Searching crystals of space group Amm2 for a chosen longitudinal speed of sound

The question is which of 9 crystals of space group Amm2 has a longitudinal speed of sound of 5.644 km/s, within 0.060 km/s. We calculate the longitudinal speed of sound with PET-OMat-S in UPET, one candidate at a time.

The table below lists the mean nearest-neighbour distance for every candidate, taken from earlier calculations.

```
candidate,mean nearest-neighbour distance (Å)
Ni3Pd2IrSi3,2.35
ZrNbCu2,2.62
Si5GeSn2,2.44
Hf3WSi8,2.55
HfWSi4,2.57
Al3NiPtMo,2.61
Ta2NbCN2,2.12
Nb2CrWN4,2.17
Co3Pd2RuSi3,2.33
```

Earlier results for crystals of space group Amm2 show that those with a larger mean nearest-neighbour distance mostly have a lower longitudinal speed of sound. That gives us a way to choose the next candidate. For the first run we take Hf3WSi8 and get 5.208 km/s. We're under the target, so the next candidate should have a smaller mean nearest-neighbour distance. Si5GeSn2 has 2.44 Å, and it comes out at 5.606 km/s. Since the result is within the tolerance of the target value, this is the crystal we wanted.